The aim of this search is to find which of 12 crystals of space group Pnma has a longitudinal speed of sound of 7.332 km/s, within 0.100 km/s. The longitudinal speed of sound is calculated with PET-OMAD-S in UPET 0.3.1 for one candidate at a time.

The following table collects the volume per atom of every candidate, taken from earlier calculations.

| candidate | volume per atom (Å³) |
|---|---|
| TiB | 10.40 |
| ZrSi | 17.29 |
| Mg2Ge | 19.82 |
| MgAgN | 12.98 |
| Sr2Sn | 36.50 |
| HfPdSi | 15.77 |
| TiNiSi | 12.81 |
| LuScS3 | 20.57 |
| PtSi | 14.87 |
| GaIr | 14.76 |
| K2S3 | 26.13 |
| MoP | 14.17 |

For crystals of space group Pnma, it is known from earlier results that the volume per atom and the longitudinal speed of sound mostly move in opposite directions: those with a larger volume per atom tend to have a lower longitudinal speed of sound. This served as a guide in choosing.

The first candidate is GaIr, and its longitudinal speed of sound comes out as 4.352 km/s.

With the result too low, TiB is chosen next for its smaller volume per atom of 10.40 Å³. It gives 9.286 km/s.

By a linear estimate from the last two runs, the target lies at a volume per atom of about 12.13 Å³. The calculation for the nearest remaining candidate, TiNiSi with 12.81 Å³, gives 7.312 km/s.

The result agrees with the target of 7.332 km/s within the tolerance, and the search among the crystals ends here.